### Crystals that contain gallium: selection by formation energy

Sought: a crystal, out of 12 crystals that contain gallium, whose formation energy is within 0.080 eV/atom of -0.840 eV/atom. Method: PBE. Program: Quantum ESPRESSO 7.5. One candidate per run. Values of the mean nearest-neighbour distance from earlier calculations are given for each candidate in the table below.

| candidate | mean nearest-neighbour distance (Å) |
|---|---|
| AlGaNi2 (P4/mmm) | 2.52 |
| V2GaN (P6_3/mmc) | 2.17 |
| Al2Ga3InP6 (Cm) | 2.39 |
| Ga2SbAs (Pmc2_1) | 2.54 |
| Ga4AsP3 (P-43m) | 2.40 |
| ScGaInN3 (P3m1) | 2.23 |
| Ga2SiO5 (Pnma) | 1.72 |
| MgAlGaO4 (R3m) | 1.95 |
| Zn2GaIn3O8 (Cm) | 2.03 |
| Ga5InSb3As2P (Cm) | 2.54 |
| GaCu (P3m1) | 2.60 |
| GaW4S8 (F-43m) | 2.35 |

For crystals that contain gallium, earlier results indicate that the formation energy is mostly higher when the mean nearest-neighbour distance is larger. This is used to select candidates.

The first candidate is AlGaNi2. Its formation energy comes out as -0.516 eV/atom. This is too high, so a crystal with a smaller mean nearest-neighbour distance is next: Ga4AsP3, with a mean nearest-neighbour distance of 2.40 Å. It gives -0.403 eV/atom. Contrary to the rule, Ga4AsP3 lies further from the target than the previous candidate, so the mean nearest-neighbour distance does not determine the result alone. Since the result exceeds the target, the search turns to ScGaInN3, whose mean nearest-neighbour distance is smaller, at 2.23 Å. Its result is -0.491 eV/atom. Above target, so the next choice is V2GaN, with a smaller mean nearest-neighbour distance of 2.17 Å. It yields -0.786 eV/atom. With a deviation from -0.840 eV/atom inside the tolerance, this crystal is the one sought.